A target mean nearest-neighbour distance among crystals that contain zinc

A mean nearest-neighbour distance of 2.48 Å, within 0.03 Å, is sought among 8 crystals that contain zinc. Candidates are calculated one after another with PBEsol in the unnamed plane-wave code.

The table lists the candidates with their known mean atomic mass.

```
candidate           mean atomic mass (u)
ZnSiO3 (Cm)                         28.3
ZnCd3Te2Se2 (Cmm2)                 102.0
ZnAs2 (I4_122)                      71.7
Mg4ZnCd3Te8 (R3m)                   95.0
ZnHg5Te6 (I222)                    152.8
SrZnSn2O6 (R3)                      48.6
Zn6Te3SeS2 (P-4m2)                  76.5
ZnCr2O4 (I4_1/amd)                  33.3
```

Earlier results for crystals that contain zinc show that those with a higher mean atomic mass mostly have a larger mean nearest-neighbour distance. This trend guided the choice of candidates. First, ZnHg5Te6 is tried. It gives a mean nearest-neighbour distance of 2.73 Å. This is too high. A crystal with a lower mean atomic mass is next. This is ZnCd3Te2Se2, with a mean atomic mass of 102.0 u. It gives 2.58 Å. A straight line through the last two results puts the target at a mean atomic mass of about 68.1 u. Of the remaining candidates, ZnAs2 comes nearest, with 71.7 u. It gives 2.47 Å. This crystal is therefore the one sought.